At what strain along [110] under uniaxial stress does the band gap of LiZnP (half-Heusler) reach 1.305 eV, to within 0.005 eV? We answer this with calculations using PBE in GPAW. We are restricted to the settings 0, +0.75, +1.5 and +2.25 %, since runs are possible at these and at no others.

We begin at 0 % and obtain 1.338 eV.
The opening run, at an extreme setting, gave too high a value. That leaves settings on a single side. Next is +1.5 %, with a result of 1.274 eV.
A linear estimate from the last two runs puts the target at roughly +0.77 %. The nearest setting we can use is +0.75 %, and there the result is 1.306 eV.
The value is now close enough to 1.305 eV, and no further runs are needed.